Task: find which of 8 crystals of space group R3 has a minimum direct gap of 2.654 eV, within 0.070 eV. The minimum direct gap is calculated for one candidate at a time, with PBEsol in GPAW 26.7.0. All geometries come from a prior relaxation with LDA.

Candidates and their known mean atomic mass:

```
candidate   mean atomic mass (u)
Mg2HfGeO6                     40
SnPbBi2O6                     84
Mg2TiGeO6                     27
ScGaIn2O6                     44
Al2GaInSe6                    71
ScAl5N6                       22
Al2GaInO6                     33
La2SnPbO6                     70
```

Earlier results for crystals of space group R3 show that a higher mean atomic mass mostly goes with a smaller minimum direct gap. This guides the choice.

Run 1 is SnPbBi2O6. The minimum direct gap comes out at 2.265 eV.

Too low. Next is a crystal with a lower mean atomic mass: Al2GaInSe6, at 71 u. It gives 0.507 eV.

For Al2GaInSe6 the result moved away from the target. The mean atomic mass is a rough guide only. We continue. To bring the value up, Al2GaInO6 is taken next, with a lower mean atomic mass of 33 u. It gives 3.313 eV.

Above target. Next candidate: ScGaIn2O6, whose mean atomic mass is higher at 44 u. Result: 2.683 eV.

This is the crystal in question, and the search is done.